The aim of this experiment is to find the biaxial strain in the (001) plane at which ZrIr3 (Cu3Au type) has an electron mean free path at 300 K of 10.37 nm, with a tolerance of 0.10 nm. The runs use PBEsol in the unnamed code. Within this protocol, a run can be made at each of -1.5, 0, +1.5 and +3 %, and at no setting outside this list.

We begin at +1.5 %, which yields 9.88 nm.

The result falls short of the target. With only one run the direction is unclear, so 0 % is tried as a second point and gives 10.36 nm. This value satisfies the tolerance, so the protocol stops at this point.